Find, with LDA in VASP 6.6.1, the thickness of a film with (110) faces that gives GaP (zinc blende) an ionisation energy of 5.79 eV within 0.01 eV. Each structure was first relaxed with PBE. Runs can be made at 3.9, 5.8, 7.8 and 9.7 Å only.

At 7.8 Å: 5.55 eV.

Too low, and one run shows no direction, so a second run follows at 3.9 Å: 5.78 eV.

The result is close enough to 5.79 eV, so the search is complete after two runs.